The task is to find the biaxial strain in the (110) plane at which the volume per atom of Al (fcc) reaches 16.31 Å³, within 0.02 Å³. We answer this with PBE calculations in Quantum ESPRESSO. In this workflow the setting can take the values -3.6, -2.4, -1.2 and 0 % and nothing in between.

The search begins with a run at 0 %, which gives 16.42 Å³. So far the result is too high, and stretching a crystal usually gives it more volume. The search therefore moves to −1.2 %, on the side that corrects this, and obtains 16.30 Å³. With that, the target is reached within the tolerance and the workflow stops. If one interpolates between the runs, 16.31 Å³ itself falls at about −1.10 %.